Goal: find the biaxial strain in its plane that gives GeSnBi4Te8 (single layer) a minimum direct gap of 1.124 eV, to within 0.007 eV. Method: r2SCAN in GPAW. The available settings are 0, +1.2, +2.4 and +3.6 %. No other values can be run.

Starting at +2.4 % gives 1.040 eV. This is too low. One run does not show which way to go. So a second run is made at +1.2 %. It gives 1.062 eV.

Right direction, too short a step. Next run: 0 %. Result: 1.127 eV. The result lies within the tolerance, so the search is over.

For reference, the full list of runs follows. They are in the order they were done.

| strain (%) | minimum direct gap (eV) |
|---|---|
| 2.4 | 1.040 |
| 1.2 | 1.062 |
| 0 | 1.127 |